To find a crystal among 10 crystals of three elements whose electronic permittivity equals 3.564 within 0.100, we calculated the electronic permittivity candidate by candidate using r2SCAN in the unnamed plane-wave code.

The following table gives, for each candidate, the band gap known from earlier calculations.

```
candidate  structure  band gap (eV)
ScBO3           R-3c            4.8
ZrHfO4          Pmmn            4.8
TiSn3O8         Immm            2.5
ThTi2O6         C2/m            3.4
RbReO4        I4_1/a            4.7
ThPbI6         P-31c            2.7
Li2SnF6         P321            6.4
Li2HfF6        P-31m            8.3
MgZnSe2          R3m            2.2
ScAlO3          R-3c            4.5
```

Earlier results for crystals of three elements link a larger band gap to a lower electronic permittivity in most cases, and this tendency served as a guide in choosing among them.

For the first candidate, Li2HfF6, we obtain an electronic permittivity of 2.228. As the value lies below the target, the search continued with Li2SnF6, which has a smaller band gap of 6.4 eV and gives 2.103. The result for Li2SnF6 did not follow the expected trend and moved away from the target, a reminder that the band gap is not all that matters. The search went on from there. As the value lies below the target, the search continued with ScAlO3, which has a smaller band gap of 4.5 eV and gives 4.224. This is above the target, so we turned to a crystal with a larger band gap, namely ScBO3 (4.8 eV), which gives 3.626. This candidate is accordingly the crystal in question, which brought the search to an end.